The question for this part of the work was which of 12 crystals of space group Imm2 that contain sulfur reaches a formation energy of -0.183 eV/atom, within 0.040 eV/atom. We answered it with PBEsol calculations in Quantum ESPRESSO 7.5, one candidate after another. For each candidate we already had the mean atomic mass, as shown in the following table.

```
candidate	mean atomic mass (u)
Hg7Se6S	136.4
Al2W2SO7	47.1
Zn3Pb2SeS4	81.8
CsAgP2S6	49.5
Mg5TeSeS3	42.4
MgZn2SeS2	49.7
Zn5TeSe3S	72.3
MgCd2S3	57.6
Zn4CdSe4S	72.2
Zn7SeS6	52.1
ZnCd4Se3S2	81.6
Hg3SeS2	124.1
```

For crystals of space group Imm2 that contain sulfur, previous results indicate that the formation energy tends to be higher where the mean atomic mass is higher, and the choice of the next candidate followed this trend.

We began with ZnCd4Se3S2 and obtained a formation energy of -0.605 eV/atom. With the value below the target, we moved to Hg3SeS2, whose mean atomic mass of 124.1 u is higher, and found -0.182 eV/atom. The search therefore stopped with this crystal as the one being looked for.